Searching crystals of space group I-4 that contain selenium for a wanted minimum direct gap

We looked for a crystal among 11 crystals of space group I-4 that contain selenium whose minimum direct gap is 3.103 eV, within 0.080 eV, calculating one candidate at a time using HSE06@PBE in GPAW 26.7.0. The geometries used here come from an earlier relaxation with PBEsol, not with the method that produced the tabulated values. The candidates are listed below together with their mean atomic mass, which was already available.

| candidate | mean atomic mass (u) |
|---|---|
| ZnIn2Se4 | 87.3 |
| Al2CdSe4 | 68.9 |
| CaAl2Se4 | 58.6 |
| ZnAl2Se4 | 62.2 |
| MgAg2SiSe4 | 73.0 |
| LiGeBSe4 | 58.0 |
| BaLiAgGeSe4 | 80.1 |
| In2HgSe4 | 106.6 |
| In2CdSe4 | 94.0 |
| LiIn2AuSe4 | 93.7 |
| ZrSnSe4 | 87.6 |

The choice is guided by earlier results for crystals of space group I-4 that contain selenium. In these, crystals with a higher mean atomic mass mostly have a smaller minimum direct gap. First in line is LiIn2AuSe4. Its minimum direct gap is 1.051 eV. The result lies below the target. We therefore moved to a lower mean atomic mass and tried LiGeBSe4 (58.0 u), which gives 3.106 eV. That matches the target of 3.103 eV, and the search ends with this crystal.